This section seeks the thickness of a film with (001) faces that brings the band gap of ZrTiO4 (P2/c) to 2.276 eV within 0.020 eV, using a series of PBEsol calculations in VASP. The set of settings at which calculations were possible is limited to 5.1, 7.6, 10.2 and 12.7 Å.

Calculated at 12.7 Å, the value is 2.227 eV. A value that is too low at an extreme setting leaves only one direction open. Accordingly, 10.2 Å was examined next, and it gave 2.288 eV. The result is therefore within the tolerance, and the search concludes.